## Volume per atom of LiAlO2 (R-3m) as a function of biaxial strain in the (0001) plane

This search finds the biaxial strain in the (0001) plane that brings the volume per atom of LiAlO2 (R-3m) to 8.450 Å³, with a tolerance of 0.020 Å³. All runs were done with PBE in Quantum ESPRESSO. For this question, the choice is limited to -1, 0, +1 and +2 %, since those are the only settings at which runs are possible.

At 0 %, the result is 8.297 Å³. The current value is too low, and stretching a crystal usually gives it more volume. This points to +2 % as the next setting. The run gives 8.595 Å³. A straight line through the last two runs reaches the target at about +1.0 %. The nearest available setting is +1 %, which gives 8.446 Å³. This is acceptably close to the target of 8.450 Å³, so the search is complete.